This search aimed to find, among 15 films with (001) faces, one whose electron affinity came within 0.200 eV of 2.767 eV. Each candidate was calculated in turn with HSEsol using VASP. These calculations were based on structures that had earlier been relaxed with PBEsol. Before the search, the band gap of every candidate was available from earlier work, and these values were tabulated as follows.

\begin{tabular}{lrrr}
\hline
candidate & crystal structure & film & band gap (eV) \\
\hline
TaAlSeO3(001) & – & 10 Å, Se at the surface & 1.9 \\
PbF2(001) & P2\_12\_12\_1 & 8.0 Å & 5.7 \\
TaAlTeO3(001) & – & 10 Å, Te at the surface & 0.6 \\
SnPb2S3(001) & Immm & 12.4 Å & 1.0 \\
HfTiO4(001) & P2/c & 7.6 Å & 3.8 \\
Sr2TiO4(001) & I4/mmm & 18.8 Å & 3.5 \\
SnO2(001) & rutile & 8.0 Å & 2.1 \\
Sr3Zn2S5(001) & – & 15 Å, Zn at the surface & 1.0 \\
TaInO4(001) & P2/c & 7.8 Å & 4.2 \\
TiO2(001) & P4\_2/mnm & 7.4 Å & 3.0 \\
SiGe(001) & Pmma & 11.1 Å, H-capped & 1.8 \\
LiCl(001) & rock salt & 7.6 Å & 7.0 \\
Sr3Pb2S5(001) & – & 15 Å, Pb at the surface & 1.9 \\
BeO(001) & P4\_2/mnm & 9.4 Å & 7.0 \\
HfGeO4(001) & P2/c & 4.9 Å & 4.3 \\
\hline
\end{tabular}

Among films with (001) faces, earlier results had shown that a larger band gap was mostly accompanied by a smaller electron affinity. I used this to choose the next candidate. The first candidate was TaAlTeO3(001), whose electron affinity came out as 4.140 eV. The value exceeded the target, and SnO2(001), whose band gap of 2.1 eV was larger, was calculated next. It gave 5.609 eV. Contrary to the rule of thumb, SnO2(001) moved the result away from the target. The band gap evidently did not decide the outcome on its own, and the search went on. Since the result was too high, the next candidate was chosen with a larger band gap. This was LiCl(001) (7.0 eV), which gave 1.011 eV. A straight line through the last two results gave about 5.1 eV for the band gap at the target. The candidate left closest to this was PbF2(001), at 5.7 eV, and it gave 1.716 eV. A straight line through the last two results placed the target at a band gap of about 3.8 eV. Of the remaining candidates, HfTiO4(001) came nearest, with 3.8 eV, and gave 3.301 eV. A linear estimate from the last two results put the target near a band gap of 4.4 eV. The closest remaining candidate was HfGeO4(001) (4.3 eV), which gave 2.666 eV. It was thus the crystal the search had aimed at, and no further candidates were examined.